# Selecting the pressure for a given entropy at 298 K in BaClF (P4/nmm)

At which pressure does the entropy at 298 K of BaClF (P4/nmm) come to 32.17 J/(K·mol of atoms), within a tolerance of 0.20 J/(K·mol of atoms)? Calculations with PET-OMAD-S, carried out in UPET, are used to answer this. Runs were possible at 0, 1.5, 3 and 6 GPa only, and the discussion below is confined to these settings.

The search begins at 0 GPa, where the result is 36.32 J/(K·mol of atoms). The value obtained at the extreme setting used first is too high. This leaves only the settings on one side to be examined, beginning with 1.5 GPa, for which the calculation gives 34.99 J/(K·mol of atoms).

The straight line defined by the last two results crosses the target at roughly 4.7 GPa. The run at 6 GPa, the nearest setting, gives 32.14 J/(K·mol of atoms). With this result, the target of 32.17 J/(K·mol of atoms) is met within the tolerance, and the search concludes after three runs.